**Search among crystals of space group P3m1 for a target Young's modulus**

Objective: a Young's modulus of 41.2 GPa ± 10.0 GPa among 13 crystals of space group P3m1. Method: PET-OMAD-S in UPET, one candidate per run.

Starting point: volume per atom per candidate, from earlier calculations.

| candidate | volume per atom (Å³) |
|---|---|
| HfGeSnC | 19.2 |
| Be5CdSe6 | 18.5 |
| Ta2WMoN4 | 10.3 |
| Ti2MoCN2 | 9.6 |
| YNbBe2SiGe | 14.9 |
| Zr2HfC2N | 12.3 |
| MgCd2SeS2 | 25.1 |
| HfTi2SiC4 | 12.9 |
| ZnBeS2 | 16.7 |
| AlMoN2 | 11.0 |
| Al4Ga2As5N | 20.8 |
| Tl2Pt4P3I3 | 22.8 |
| CdHg3Se2S2 | 26.9 |

Earlier results for crystals of space group P3m1 show that those with a larger volume per atom mostly have a lower Young's modulus. This guides the choice of candidates. Starting with YNbBe2SiGe, the calculated Young's modulus is 257.1 GPa. Since the result is above target, Tl2Pt4P3I3 is chosen for its larger volume per atom of 22.8 Å³. It gives 53.0 GPa. Linear estimate from the last two points: volume per atom about 23.3 Å³. The closest remaining candidate is MgCd2SeS2, at 25.1 Å³, which yields 43.9 GPa. The value agrees with 41.2 GPa within tolerance, which identifies this crystal as the one being searched for.